One candidate at a time, rev-vdW-DF2 calculations in VASP give the shear modulus of 8 crystals of two elements, until one reaches 16.8 GPa within 4.0 GPa. Earlier calculations provide the volume per atom for the candidates as follows.

| candidate | structure | volume per atom (Å³) |
|---|---|---|
| AlN | wurtzite | 10.5 |
| HfS2 | CdI2 type | 22.0 |
| MgO | rock salt | 9.4 |
| SnSe | Cmcm | 26.8 |
| HgSe | Pnma | 27.2 |
| CdO | rock salt | 13.3 |
| CdO | wurtzite | 16.7 |
| AsP5 | Cm | 20.0 |

In crystals of two elements, the shear modulus is mostly lower when the volume per atom is larger, as earlier results show. The search uses this trend to pick candidates.

The search starts with CdO (rock salt), which gives 48.3 GPa. Too high. The next candidate, CdO (wurtzite), has a larger volume per atom of 16.7 Å³ and gives 15.6 GPa. The value meets the target 16.8 GPa within the tolerance, so this crystal is the result of the search.